In this part we want to find the biaxial strain in the (001) plane at which the mean nearest-neighbour distance of CoNi2RuGe4 (Pm) reaches 2.3647 Å, within 0.0010 Å. To answer this we ran calculations with PBEsol in the unnamed code. Only the settings -1.5, 0, +1.5 and +3 % were possible for the runs.

We started at 0 % and got 2.3527 Å. Since stretching a crystal usually moves its atoms apart and our value was too low, it made sense to try +1.5 % next. That run gave 2.3594 Å. Drawing a straight line through the last two results puts the target near +2.7 %, so we ran the closest available setting, +3 %, and got 2.3641 Å. This is close enough to 2.3647 Å, and we are done after three runs.